Using GPAW 26.7.0 with PBE, candidates among 13 crystals of four elements are calculated one by one until one has a volume per atom of 20.321 Å³, within 0.500 Å³.

Candidates with their known mean atomic mass:

```
candidate           mean atomic mass (u)
SrHfCu2Sb4 (P4mm)                  110.0
NaCoCuS2 (P3m1)                     41.9
Al2CuAgS4 (I-4)                     44.2
LaInPdO4 (I4mm)                     60.6
BaScSiH (P-6m2)                     52.8
Ge3Sn2Pb4C3 (P3m1)                 110.0
HfZn2SnO6 (R3)                      52.4
Zn6Te3SeS2 (P31m)                   76.5
Zn2GeAsP (P4mm)                     61.9
ZnNiPCl (I-4m2)                     47.6
SrTiNi2Sb2 (R3m)                    82.7
CdPb2SeS2 (P3m1)                   111.7
Mg4SiGe3N8 (P1)                     28.5
```

Earlier results for crystals of four elements show that those with a higher mean atomic mass mostly have a larger volume per atom. This guides the choice.

The first calculation, for Ge3Sn2Pb4C3, gives 24.027 Å³. Since the value is too high, a crystal with a lower mean atomic mass is chosen next. This is SrTiNi2Sb2, with 82.7 u, and it gives 21.648 Å³. By a straight-line estimate the target lies at a mean atomic mass of about 67.5 u. Next is Zn2GeAsP (61.9 u), the closest left: 20.699 Å³. This is the crystal that was looked for, so the search stops here.